Which of 12 copper-doped crystals has a change in volume per atom of -2.6 %, within 0.1 %? The change in volume per atom is calculated with PET-OMat-S+D3(BJ) in UPET 0.3.1, one candidate at a time.

Earlier calculations provide the distance to the site's neighbours of every candidate, listed below.

| candidate | crystal structure | defect | mean distance to neighbours (Å) |
|---|---|---|---|
| CdHg4Te5 | I-4m2 | Cu-doped, cell of 30 atoms | 2.5640 |
| ZrPtSi | Pnma | Cu-doped, cell of 24 atoms | 2.4515 |
| Mg4ZnO5 | C2/m | Cu-doped, cell of 50 atoms | 2.1330 |
| Ti2Pt2SiGe | P-4m2 | Cu-doped, cell of 48 atoms | 2.4857 |
| Mg3ZnO4 | Pm-3m | Cu-doped, cell of 32 atoms | 2.1395 |
| SiC | zinc blende | Cu-doped, cell of 54 atoms | 1.9806 |
| CaLi3MnN3 | R-3 | Cu-doped, cell of 32 atoms | 2.1885 |
| MgZn3SeS3 | R3m | Cu-doped, cell of 32 atoms | 2.3124 |
| MgZnO2 | P2 | Cu-doped, cell of 32 atoms | 2.1409 |
| PbI2 | P6_3mc | Cu-doped, cell of 24 atoms | 2.9433 |
| ZnHgSeS | P3m1 | Cu-doped, cell of 36 atoms | 2.3742 |
| Zn3In2S6 | P3m1 | Cu-doped, cell of 33 atoms | 2.2941 |

Earlier results for copper-doped crystals show that a larger distance to the site's neighbours mostly goes with a smaller change in volume per atom. This guides the choice among the candidates.

First candidate: Cu-doped Mg3ZnO4, giving 0.1 %. This is too high, so a crystal with a larger distance to the site's neighbours comes next: Cu-doped PbI2, with 2.9433 Å. It gives -3.6 %. The result is too low, so Cu-doped CdHg4Te5 follows, with a smaller distance to the site's neighbours of 2.5640 Å. It yields -2.6 %. This crystal meets the target -2.6 % within the tolerance and ends the search after three runs.